The aim is to find the thickness of a film with (110) faces at which AlAs (zinc blende) has a mean nearest-neighbour distance of 2.460 Å, within 0.002 Å. Each run is a PET-OMat-S calculation in UPET. Calculations are limited to 4.1, 10.1, 16.2 and 22.3 Å.

Starting at 16.2 Å gives 2.466 Å. This is above the target. One run does not show which way to go, so a second run is made at 22.3 Å. It gives 2.470 Å.

Wrong direction. The next run, at 10.1 Å, lies on the opposite side and yields 2.461 Å. That meets the target of 2.460 Å. Search complete.